### Screening crystals of space group Fm-3m for a target Young's modulus

Goal: find which of 12 crystals of space group Fm-3m has a Young's modulus of 32 GPa, within 7 GPa. We calculate the Young's modulus one candidate at a time with MACE-MPA-0 in MACE. For each candidate, the mean nearest-neighbour distance is already known from earlier calculations. The table collects these values.

```
candidate  mean nearest-neighbour distance (Å)
TiTaPb2O6                                2.189
K2NbRuO6                                 2.150
Cs2NaMoF6                                2.369
K2NbBiO6                                 2.213
BaSrZr2O6                                2.288
K2TaBiO6                                 2.205
Sc6Ga2O                                  2.389
Li6FeCl8                                 2.541
Mn6AlGaC2                                2.086
Li3Cd                                    2.894
HfTiPb2O6                                2.170
KYSn2O6                                  2.203
```

Among crystals of space group Fm-3m, a larger mean nearest-neighbour distance mostly goes with a lower Young's modulus, according to earlier results. The search uses this to pick candidates.

We begin the search at BaSrZr2O6, which yields 219 GPa. We need a lower value and turn to Li3Cd, with a larger mean nearest-neighbour distance of 2.894 Å. It returns 29 GPa. The result meets the target of 32 GPa, so this crystal is the answer.